The task is to find which of 11 crystals that contain titanium has a formation energy of −3.5666 eV/atom, within 0.1000 eV/atom. The formation energy is calculated for one candidate at a time, with LDA in GPAW. From earlier calculations, the mean nearest-neighbour distance of each candidate is already known, and the values are listed below.

<table>
<tr><th>candidate</th><th>structure</th><th>mean nearest-neighbour distance (Å)</th></tr>
<tr><td>TiCu</td><td>P4/mmm</td><td>2.61</td></tr>
<tr><td>TiNbPb2O6</td><td>P4/mmm</td><td>2.11</td></tr>
<tr><td>HfTiO4</td><td>I4_1/a</td><td>1.88</td></tr>
<tr><td>Mg2TiGeO6</td><td>R3</td><td>1.89</td></tr>
<tr><td>TiNbW2Si4</td><td>Pmm2</td><td>2.55</td></tr>
<tr><td>ZrTiSi2</td><td>Pmmm</td><td>2.67</td></tr>
<tr><td>TiCu3</td><td>Fm-3m</td><td>2.50</td></tr>
<tr><td>TiSi3C4</td><td>P3m1</td><td>1.89</td></tr>
<tr><td>Ti4CdSnC2</td><td>P-6m2</td><td>2.30</td></tr>
<tr><td>SrTiO3</td><td>I4/mcm</td><td>2.07</td></tr>
<tr><td>Ti3Ga3In2</td><td>P-6m2</td><td>2.74</td></tr>
</table>

Within crystals that contain titanium, those with a larger mean nearest-neighbour distance have in earlier results mostly shown a higher formation energy, so the mean nearest-neighbour distance serves as a guide when choosing among the candidates. We start with TiSi3C4 and obtain a formation energy of −0.1491 eV/atom. Since the result is above the target, we turn to a crystal with a smaller mean nearest-neighbour distance, namely HfTiO4 (1.88 Å). It gives −3.6375 eV/atom. This crystal satisfies the target of −3.5666 eV/atom, which ends the search.